We want the volume per atom of Zr3NbMo2N6 (Cm) to come to 11.581 Å³, give or take 0.010 Å³, and we look for the biaxial strain in the (010) plane that does this. Each run is a PET-MAD-S 1.6 calculation in UPET 0.3.1. We can only run the calculation at the following settings: -1, -0.5, 0, +0.5 and +1 %.

The first run, at -0.5 %, gives 11.397 Å³. At this point the value is too low. Recall that stretching a crystal usually gives it more volume. Following this, we move to 0 %, which gives 11.469 Å³. A linear estimate from the last two runs puts the target near +0.78 %. We run at +1 %, the closest available setting, and get 11.615 Å³. We now know the target falls between the results at 0 % and +1 %. At +0.5 %, a setting between them, we get 11.541 Å³. Here the search ends without a match. The results for +0.5 % and +1 % lie on either side of 11.581 Å³, and both are outside the tolerance. The better of the two is +1 %, at 11.615 Å³. Linear interpolation puts the target at about +0.77 %.

Here are the runs from this section once more, in the order in which they were done.

| strain (%) | volume per atom (Å³) |
|---|---|
| -0.5 | 11.397 |
| 0 | 11.469 |
| 1 | 11.615 |
| 0.5 | 11.541 |